Tuning the Fermi velocity of InCuSe2 (R-3m) by biaxial strain in the (0001) plane

Using the unnamed code with r2SCAN, we searched for the biaxial strain in the (0001) plane that brought the Fermi velocity of InCuSe2 (R-3m) to 4.301 ×10⁵ m/s, within a tolerance of 0.020 ×10⁵ m/s. Only the settings -1.5, 0, +1.5 and +3 % were available for the calculations.

The search began at -1.5 %, which gave 4.415 ×10⁵ m/s. An extreme setting was used first, and its result was too high. This left settings on one side only. Of these, 0 % was calculated next, with a result of 4.314 ×10⁵ m/s. With this value within the tolerance, the search ended.